**Searching crystals that contain gallium for a target c-axis lattice thermal conductivity at 300 K**

Among 10 crystals that contain gallium, we looked for a c-axis lattice thermal conductivity at 300 K of 6.9 W/(m K), within 0.6 W/(m K). The c-axis lattice thermal conductivity at 300 K was computed with PBEsol in the unnamed plane-wave code for one candidate at a time. The table below lists the transverse speed of sound of each candidate from earlier calculations.

```
candidate            transverse speed of sound (km/s)
Ga4In3As7 (R3m)                                   2.5
Ga2In5As7 (R3m)                                   2.3
GaIn2Bi3 (I-4m2)                                  1.4
Al2GaInSb4 (P3m1)                                 2.3
Ga4In2Sb3As3 (P3m1)                               2.3
Ga2In5Sb7 (R3m)                                   2.0
GaAlAs2 (P-4m2)                                   3.0
AlGa4As2P3 (R3m)                                  3.3
Ga2In5P7 (R3m)                                    2.8
Ga3In2Sb5 (R3m)                                   2.1
```

For crystals that contain gallium, earlier results show that the c-axis lattice thermal conductivity at 300 K is mostly higher where the transverse speed of sound is higher. The search made use of this.

The first calculation, for GaAlAs2, gives 34.1 W/(m K). The result exceeds the target. GaIn2Bi3, with its lower transverse speed of sound of 1.4 km/s, gives 2.6 W/(m K). The result falls short of the target. Ga2In5Sb7, with its higher transverse speed of sound of 2.0 km/s, gives 7.3 W/(m K). This is the crystal that was sought.